The task is to find, among 14 crystals of three elements, one whose mean nearest-neighbour distance is 2.43 Å, within 0.04 Å. I calculate candidates one by one with revPBE in SIESTA.

Here is the known mean atomic mass of every candidate.

| candidate | mean atomic mass (u) |
|---|---|
| Hf3SiO8 (P-43m) | 57.63 |
| Pb2SeS (Pmm2) | 131.36 |
| WMoO6 (Amm2) | 46.97 |
| Zn6TeS5 (P3m1) | 56.68 |
| LuGaSn (Imma) | 121.13 |
| Mg2CdPb (F-43m) | 92.05 |
| CaTiO3 (Pnma) | 27.19 |
| Al3As2P (Imm2) | 43.63 |
| CaMgF4 (P4/mmm) | 23.40 |
| ZrSiC2 (P6_3mc) | 35.83 |
| Sr2Cl2O (Cmmm) | 52.43 |
| NbTl3Se4 (I-43m) | 127.74 |
| Ag2PbO2 (C2/c) | 90.99 |
| TaNbN2 (Pmm2) | 75.47 |

Among crystals of three elements, a higher mean atomic mass mostly goes with a larger mean nearest-neighbour distance, according to earlier results. That guides which candidate I try.

1. First comes CaTiO3. Its mean nearest-neighbour distance is 2.06 Å.
2. That is too low, so I take a crystal with a higher mean atomic mass next: Zn6TeS5, whose mean atomic mass is 56.68 u. It gives 2.42 Å.

That is within the tolerance, so this is the crystal the search was for.